## Tuning the mean nearest-neighbour distance of CoNi4Si10 (Immm) by biaxial strain in the (100) plane

For CoNi4Si10 (Immm), the biaxial strain in the (100) plane is sought at which the mean nearest-neighbour distance comes to 2.302 Å, with a tolerance of 0.002 Å. Each run uses PET-OMat-S as implemented in UPET 0.3.1. The available runs are restricted to the settings -3, -2, -1 and 0 %.

A first calculation at 0 % gives 2.325 Å.

It is known that stretching a crystal usually moves its atoms apart. With the present value too high, the appropriate next setting is -2 %, and it gives 2.301 Å. This meets the target within the tolerance, and the search is concluded.